The aim is to find, among 9 crystals that contain gallium, a crystal whose band gap equals 2.998 eV to within 0.100 eV. Candidates are evaluated successively by PW91 calculations with GPAW 26.7.0. All calculations were performed on structures previously relaxed at the PBEsol level. The table below lists the previously known mean atomic mass of each candidate.

```
candidate     structure  mean atomic mass (u)
ScGaO3              R3c                 32.54
AlGaInP3           Imm2                 50.74
AlGaCdS4            I-4                 48.19
GaInAs2          Pmn2_1                 83.60
GaSb2As3           P3m1                 89.67
GaInSbP            P3m1                 84.32
GaAgTeSe             Cc                 96.04
Al4Ga2Sb3As3         Pm                 69.79
AlGa7P8            P3m1                 47.68
```

As earlier results for crystals that contain gallium show, candidates whose mean atomic mass is higher usually have a band gap that is smaller. The search is steered by this trend.

1. The initial candidate, Al4Ga2Sb3As3, returns a band gap of 0.452 eV.
2. The result being too low, the search proceeds to AlGa7P8, whose mean atomic mass of 47.68 u is lower. It returns 1.459 eV.
3. The value lies below the target. The next candidate, ScGaO3, has a lower mean atomic mass of 32.54 u and gives 3.973 eV.

The search thus closes without a result. Within the framework of the guiding rule, the results indicate that the wanted crystal should have a mean atomic mass from 32.54 u to 47.68 u, a range that contains none of the untried candidates. The closest result, obtained for ScGaO3, was 3.973 eV.